## Finding the biaxial strain in the (0001) plane that gives CoCu (P3m1) a chosen volume per atom

Using MEAM in LAMMPS 22 Jul 2025, we look for the biaxial strain in the (0001) plane at which CoCu (P3m1) has a volume per atom of 11.421 Å³, give or take 0.010 Å³. Only the settings -1, -0.5, 0, +0.5 and +1 % can be used for runs.

Our first setting is 0 %. The result is 11.545 Å³.

The next run uses -0.5 %. It was chosen because the value so far is too high and because stretching a crystal usually gives it more volume. The result is 11.484 Å³.

A linear estimate based on the last two runs points to about -1.02 %. At -1 %, the closest setting available, we obtain 11.423 Å³.

With that, the target is reached within the tolerance and the workflow stops.